Question: which of 15 crystals that contain nitrogen has a band gap of 2.4 eV, within 0.1 eV? The band gap is calculated with r2SCAN in VASP, one candidate at a time. The calculations used structures previously relaxed with PBE.

Candidates and their known mean atomic mass:

```
candidate          mean atomic mass (u)
ScAlIn4N6 (Cm)                     51.3
InAlN2 (Pna2_1)                    42.5
Sc4InN5 (R-3m)                     36.5
YAl2Ga3N6 (Cm)                     36.3
CuAgN2O4 (Cm)                      32.9
Al2In2BN5 (R3m)                    36.4
AlGaIn2N4 (Cm)                     47.8
In2AsN (Pmn2_1)                    79.6
Ba2Rh2N3F3 (Fmm2)                  57.9
Y2GaInN4 (Cm)                      52.3
Al3Ga4As4N3 (R3m)                  50.1
Ti3MoN2 (Pc)                       44.6
ZnGeN2 (P3m1)                      41.5
ZrWN2 (P-3m1)                      75.8
Ga3In5N8 (P-4)                     56.0
```

The selection uses a trend seen in earlier results for crystals that contain nitrogen: a higher mean atomic mass mostly comes with a smaller band gap.

Al3Ga4As4N3 is taken first. Result: 0.0 eV. The value is below the target. The next candidate, YAl2Ga3N6, has a lower mean atomic mass (36.3 u) and gives 2.4 eV. This crystal satisfies the tolerance for the target value 2.4 eV, which ends the search after two runs.